### Finding a crystal of a chosen transverse speed of sound among crystals of space group R-3m

Sought: which of 11 crystals of space group R-3m has a transverse speed of sound of 4.0 km/s, within 0.1 km/s. The transverse speed of sound is calculated with SevenNet-l3i5 in SevenNet, one candidate at a time. Earlier calculations give the following values of mean nearest-neighbour distance for the candidates.

| candidate | mean nearest-neighbour distance (Å) |
|---|---|
| Ca4ZnO5 | 2.3554 |
| Mg2Al3GaO8 | 1.9492 |
| FeNi2Pt | 2.4858 |
| LuTeF | 2.6662 |
| Zr4HfN5 | 2.2797 |
| Mn2Co4HgGe | 2.4603 |
| Hf4TiC5 | 2.2860 |
| Hf2CO | 2.2877 |
| Zr2V2C3N | 2.1975 |
| MnCdO2 | 2.2906 |
| Gd2SeS | 2.8266 |

Earlier results for crystals of space group R-3m show that those with a larger mean nearest-neighbour distance mostly have a lower transverse speed of sound. This was used to guide the choice.

Hf2CO is calculated first. Its transverse speed of sound comes out as 2.4 km/s. Since the last value falls short of the target, a candidate with a smaller mean nearest-neighbour distance is chosen. Mg2Al3GaO8 (1.9492 Å) gives 4.8 km/s. The result is too high, so a crystal with a larger mean nearest-neighbour distance is taken next: Zr2V2C3N, with 2.1975 Å. It gives 4.7 km/s. The value lies above the target. A larger mean nearest-neighbour distance is therefore sought, and Hf4TiC5, at 2.2860 Å, gives 3.9 km/s. This crystal matches the target, so the search is stopped. Total: four runs.